At which biaxial strain in the (001) plane does the isotopically pure lattice thermal conductivity at 300 K of NaF (rock salt) reach 21.0 W/(m K), within 0.2 W/(m K)? Calculations with PET-MAD-S 1.6+D3(BJ) in UPET are used to find out. Runs can be done only at -0.5, 0, +0.5 and +1 %, and at no other settings.

The first run, at +0.5 %, gives 22.6 W/(m K).

The value is too high so far. One run is not enough to tell which direction helps, so we try +1 % next, which gives 21.0 W/(m K). This result is within tolerance, and the search is done.